# Adjustment of share of Sn replaced by C to reach a specified lattice parameter c for Si3Sn (P3m1)

A target lattice parameter c of 6.691 Å for Si3Sn (P3m1), within 0.040 Å, is approached by varying the share of Sn replaced by C, with each run computed using PBEsol in GPAW. Calculations were restricted to 0, 25, 50, 75 and 100 %.

The search is started at 100 %, where 5.913 Å is obtained. The value from the first run at an extreme setting was found to be too low, which left settings on one side only. 50 % was taken next and gave 6.093 Å. The direction is confirmed but the distance is too short, so the next run is placed at 0 %. It results in 6.671 Å. The target of 6.691 Å is thus met within the tolerance, and no further runs were required.